### Search over biaxial strain in the (001) plane for a prescribed band gap in YPtSb (half-Heusler)

Calculations with PBEsol in Quantum ESPRESSO were used to find the biaxial strain in the (001) plane that brings the band gap of YPtSb (half-Heusler) to 0.409 eV within 0.006 eV. The computed settings are restricted to -2, -1, 0 and +1 %.

The initial calculation at 0 % yields 0.341 eV. This is below the target. A single run does not show which direction to take, so a second run was made at -1 %, giving 0.395 eV. Moving on in the same direction to -2 % gives 0.426 eV. Between the adjacent settings -2 % and -1 % the result passes the target of 0.409 eV, but at neither setting is it within the tolerance. The best available setting is -1 % (0.395 eV). Interpolating linearly gives approximately -1.5 %.